The target is a strain normal to the plane of 0.5 % for Si3Sn (Fmm2), with a tolerance of 0.1 %. The biaxial strain in the (010) plane is varied between runs, each calculated with PBE in VASP. At settings other than -1.5, -0.75, +0.75 and +1.5 %, no runs could be done.

At -1.5 %, the first calculation yields 1.2 %. The current result is too high, and a crystal that is stretched in a plane usually gets thinner across it. This fixes the side on which the next setting is chosen. At -0.75 % the calculation gives 0.6 %. The deviation from the target is now within the tolerance, and the search is concluded.